**TaW3Mo2 (Cm): finding the strain along [010] under uniaxial stress that gives the wanted density**

The density of TaW3Mo2 (Cm) should come to 16.59 g/cm³ (tolerance 0.01 g/cm³). The strain along [010] under uniaxial stress is varied, and each setting is calculated with LDA in SIESTA. The available settings are -3, -2, -1 and 0 %, and no others can be run.

The first setting tried is -1 %, which gives 16.48 g/cm³.

Stretching a crystal usually lowers its density. With the value too low, that points to -3 % as the next setting. Result: 16.60 g/cm³. Target reached, and the search ends after two runs.